### Searching crystals that contain zirconium for a given formation energy

There are 12 crystals that contain zirconium to choose from, and the goal is a formation energy of −1.349 eV/atom within 0.100 eV/atom. Candidates are calculated in turn with PBEsol in VASP 6.6.1. The mean nearest-neighbour distance of each candidate is already known from earlier calculations:

| candidate | mean nearest-neighbour distance (Å) |
|---|---|
| Zr2SiGeO8 (Pmm2) | 1.9106 |
| ZrTiTaV (Pmm2) | 2.7688 |
| Zr2Ti2CN3 (R3m) | 2.1819 |
| ZrSnO3 (cubic perovskite) | 2.2363 |
| MgZr4O8 (R-3m) | 2.1321 |
| Zr2SeC (P6_3/mmc) | 2.4325 |
| Zr2GaC (P6_3/mmc) | 2.4522 |
| ZrV2W3Si3 (Amm2) | 2.5069 |
| KScZr2O6 (Pmm2) | 2.0716 |
| ZrTiO4 (I4_1/amd) | 1.8501 |
| ZrCdAu6Se6 (R3) | 2.5157 |
| ZrHfSi2O8 (P2) | 1.8165 |

Among crystals that contain zirconium, a larger mean nearest-neighbour distance has mostly gone with a higher formation energy in earlier results, so the next candidate is chosen accordingly. I started with Zr2Ti2CN3 and got a formation energy of −1.668 eV/atom. That is too low, so the next pick has a larger mean nearest-neighbour distance: ZrSnO3, with 2.2363 Å. It gives −2.416 eV/atom. The value for ZrSnO3 went away from the target despite its mean nearest-neighbour distance, so that property alone does not settle it. The search goes on from here. Since the value falls short, a candidate with a larger mean nearest-neighbour distance comes next. That is ZrV2W3Si3 (2.5069 Å), which gives −0.366 eV/atom. The straight line through the two most recent results crosses the target at a mean nearest-neighbour distance of about 2.3771 Å. Zr2SeC, at 2.4325 Å, is the closest candidate left and gives −1.326 eV/atom. With this result inside the tolerance, the search is complete after four runs.